I want to find the pressure at which ZrHfAl4C5 (R3m) has a volume per atom of 11.500 Å³, to within 0.020 Å³. The runs use LDA in VASP 6.6.1. The calculations can be set up at 0, 1.5, 3, 4.5 and 6 GPa, and at no other settings.

The run at 4.5 GPa comes out at 11.348 Å³. So far the result is too low. It is known that pressure lowers the volume per atom. That points to 1.5 GPa as the next setting, and it gives 11.508 Å³. With this result inside the tolerance, the search is complete after two runs. An interpolation between runs gives about 1.65 GPa for exactly 11.500 Å³.